This search targets a band gap of 3.073 eV, within 0.008 eV, for Li4TaAlO6 (Amm2). The variable is the biaxial strain in the (100) plane, and LDA calculations in SIESTA supply each value. A prior relaxation with PBEsol supplies the crystal structures for these calculations. Only the settings -3, -1.5, 0, +1.5 and +3 % enter the calculations, so the answer must come from among them.

We begin at -1.5 % and obtain 2.997 eV.
The value lies below the target. One run alone does not reveal the direction, so we try 0 % next and obtain 3.035 eV.
A linear estimate places the target at about +1.5 %. Taking the nearest available setting, +1.5 %, we obtain 3.075 eV.
This is within the tolerance of the target value, so the search ends.

For reference, the table below gives the full sequence of runs described so far.

| strain (%) | band gap (eV) |
|---|---|
| -1.5 | 2.997 |
| 0 | 3.035 |
| 1.5 | 3.075 |